The aim is to find the biaxial strain in the (100) plane at which the mean nearest-neighbour distance of W2Mo2SeS7 (Cm) reaches 2.4199 Å, within 0.0020 Å. Calculations with PBE+D3(BJ) in the unnamed plane-wave code are used. Results can be obtained for -2.4, -1.2, 0, +1.2 and +2.4 %, but not for intermediate or other settings.

The first run, at 0 %, gives 2.4127 Å.

The result so far is too low. The search continues on the side indicated by the fact that stretching a crystal usually moves its atoms apart, with +1.2 % giving 2.4206 Å. The result is within tolerance, which ends the search after two runs.